Which pressure gives YCd3 (Fm-3m) a Fermi velocity of 9.165 ×10⁵ m/s, within 0.010 ×10⁵ m/s? Calculations with r2SCAN+rVV10, carried out in VASP, settle this. Runs can be carried out at 0, 1, 2, 3 and 4 GPa, and at no other setting.

The initial run is made at 0 GPa and gives 9.107 ×10⁵ m/s. The first run used an extreme setting, and its value was too low. Only settings on one side therefore remain. The next run uses 2 GPa. It gives 9.216 ×10⁵ m/s.

Fitting a straight line through the last two runs suggests about 1.1 GPa. At 1 GPa, the nearest available setting, the value is 9.167 ×10⁵ m/s. The target of 9.165 ×10⁵ m/s is thus met within the tolerance. The search ends after three runs.